## InAgSe2 (I-42d): adjusting pressure to reach a prescribed mean nearest-neighbour distance

This search seeks the pressure for which InAgSe2 (I-42d) has a mean nearest-neighbour distance of 2.6132 Å, with a tolerance of 0.0040 Å. Each run is a PBE+D4 calculation performed in CP2K. Within this study, a crystal can be evaluated at 0, 1.5, 3 and 6 GPa only.

At 0 GPa, the initial calculation yields 2.6267 Å. The result up to this point is too high. Given that pressure usually brings the atoms closer together, the setting 1.5 GPa is examined next. It gives 2.6048 Å. The settings 0 GPa and 1.5 GPa are neighbours, and the target of 2.6132 Å lies between their results, but neither result is within the tolerance. The closer of the two is 1.5 GPa, with 2.6048 Å. A linear interpolation between them reaches the target at about 0.9 GPa.